Calculations with PBE in SIESTA are used to find out at which biaxial strain in the (001) plane the volume per atom of La2MgO4 (I4/mmm) equals 14.17 Å³, within 0.02 Å³. Only the following settings are available for runs: -0.8, 0, +0.8 and +1.6 %.

The run at +0.8 % comes first and gives 14.03 Å³. The value so far is too low. Since stretching a crystal usually gives it more volume, the next setting should be +1.6 %. The run at +1.6 % gives 14.18 Å³. The value falls within the tolerance, so no further runs are needed. In all, the search took two runs. Between the runs, interpolation puts the exact target of 14.17 Å³ at about +1.547 %.